In this exercise, the density of 11 crystals that contain germanium is calculated candidate by candidate with PBE+D3(BJ) in GPAW, until one is found at 4.8 g/cm³ within 0.1 g/cm³. We have at our disposal the mean atomic mass of each candidate, listed in the table below.

```
candidate	structure	mean atomic mass (u)
GeSn4Se5S5	P3m1	73.51
GePbCS	P3m1	80.98
Ge2TeS3	P3m1	61.51
MoGeAs2F4	Amm2	49.30
GaGeSnSb3Te8	Pm	117.65
HfGeSeS3	P3m1	71.05
GeSeS	P6_3mc	61.22
GePbAs2	R3m	107.42
SiGeCO2	C222_1	28.94
GePbCO	P3m1	76.96
ZrGe2SnSe8	Pmm2	82.25
```

Among crystals that contain germanium, a higher mean atomic mass has mostly gone together with a higher density in earlier results. We use this tendency to choose among the candidates.

1. The first calculation, for GePbCS, yields a density of 6.7 g/cm³.
2. The result exceeds the target. We therefore turn to MoGeAs2F4, whose mean atomic mass is lower at 49.30 u, and obtain 4.0 g/cm³.
3. A straight line through the last two results puts the target at a mean atomic mass of about 58.69 u. Of the remaining candidates, GeSeS comes nearest (61.22 u), and it gives 4.9 g/cm³.

This meets the requirement, and the search is complete after three runs.